Finding a target longitudinal speed of sound among crystals of three elements

Among 12 crystals of three elements, one with a longitudinal speed of sound of 6.826 km/s (tolerance 0.100 km/s) is wanted. Candidates are calculated singly with SevenNet-0 in SevenNet 0.13.0. Earlier calculations give the following values of mean nearest-neighbour distance for the candidates.

```
candidate   structure  mean nearest-neighbour distance (Å)
ReW2Mo           Ama2                                 2.59
BaSrO4           Pmmn                                 1.89
AlIn3O6            R3                                 2.02
Sc2Zn2O5     P6_3/mmc                                 2.02
Zr10Al3Sn3      P-62m                                 2.87
Ta6CN2           P312                                 2.17
ScTaCo2        P4/mmm                                 2.63
HfTi4N4          I4/m                                 2.08
Nb2CO            Imm2                                 2.24
NbNiSi         P4_222                                 2.43
Ba3SeO2         P-3m1                                 2.93
Mn3ZnGe2       P6/mmm                                 2.48
```

For crystals of three elements, earlier results link a larger mean nearest-neighbour distance to a lower longitudinal speed of sound in most cases. This trend guides which candidate is tried next. Starting with Zr10Al3Sn3, we obtain a longitudinal speed of sound of 4.670 km/s. Since the value is too low, we choose Nb2CO, whose mean nearest-neighbour distance is smaller at 2.24 Å. The result is 6.903 km/s. With this result, the sought crystal is found and the search is complete.